For KI (rock salt), the pressure is varied until the lattice parameter a comes within 0.02 Å of 6.86 Å. All runs use r2SCAN in GPAW. The choice of setting is limited to 0, 1.5, 3 and 4.5 GPa.

The first calculation is done at 0 GPa. It gives 7.07 Å. So far the result is too high. Since pressure usually shortens the lattice parameters, the search moves to 1.5 GPa. The value there is 6.86 Å. This is within tolerance. The search ends at 1.5 GPa, with 6.86 Å, after two runs.